This section shows how the strain along [110] under uniaxial stress needed for a band gap of 1.044 eV in Cu2O (Pn-3m) can be found by calculation. We accept a deviation of 0.006 eV and use G0W0@PBE in ABINIT. It should be mentioned that the crystal structures were taken from an earlier relaxation with PBEsol. The calculations can be carried out only at the following settings: 0, +1.5, +3 and +4.5 %.

At 0 %, the calculated value is 1.092 eV. Since the first run sat at the edge of the available settings and its value was too high, the remaining settings all lie on one side. Of these, +3 % is tried next and gives 1.007 eV. The last two runs define a straight line, which crosses the target at approximately +1.7 %. At the nearest available setting, +1.5 %, we obtain 1.045 eV. This is within the tolerance of the target, so the search ends here after three runs.